The task is to locate the biaxial strain in the (0001) plane at which Ni4Pt (R-3m) reaches an in-plane stress of 7.603 GPa, with a tolerance of 0.900 GPa. Calculations were done with PET-OMat-S in UPET. Only the following settings can be checked: -2, -1, +1 and +2 %.

The first run, at -1 %, gives -4.602 GPa.

The value so far is too low. Since more stretching needs more tensile stress, the next run moves to +2 %, which gives 7.699 GPa.

That is within tolerance of the target, so the search stops here.

An exact value of 7.603 GPa would correspond to roughly +1.98 %, interpolated between runs.